## Choice of thickness of a film with (100) faces for a target minimum direct gap in MgZnO2 (Pmn2_1)

Problem: at which thickness of a film with (100) faces does the minimum direct gap of MgZnO2 (Pmn2_1) reach 2.13 eV, within 0.01 eV? Calculations with PBE in GPAW answer this. Only the following settings are available for calculation: 5, 6.6, 8.3 and 9.9 Å.

The first run, at 8.3 Å, gives 2.18 eV. Too high, direction unknown. Second run at 9.9 Å: 2.13 eV. The tolerance is met, so no further run is needed.